## Finding a crystal with a given mean nearest-neighbour distance among crystals of space group I4_1/amd

Here we search 14 crystals of space group I4_1/amd for one whose mean nearest-neighbour distance comes to 2.2039 Å within 0.0400 Å. Calculations with PBE in VASP are run for one candidate at a time.

For each candidate we already know the mean atomic mass, as the following table shows.

```
candidate,mean atomic mass (u)
VPbO4,54
HfTa,180
YAsO4,38
CuRhO2,50
PdF2,48
GdVO4,45
HfNbO4,56
ZrHfO4,56
W2P,133
GaAuTe2,130
BaNa4N2,37
SiGeO4,27
Cr2CuO4,33
HfS2,81
```

Our choice was guided by earlier results for crystals of space group I4_1/amd, which show that those with a higher mean atomic mass mostly also have a larger mean nearest-neighbour distance.

The calculation for HfTa, the first candidate, gives 2.9598 Å.

That lies above the target, so we move to HfS2, which has a lower mean atomic mass of 81 u. The calculation gives 2.5253 Å.

We need to bring the value down, so the next crystal should have a lower mean atomic mass. We pick GdVO4 (45 u) and get 1.8306 Å.

That is too low. The next candidate should have a higher mean atomic mass, so we choose HfNbO4, with 56 u, and obtain 2.1765 Å.

With this result the crystal meets the requirement, and the search stops.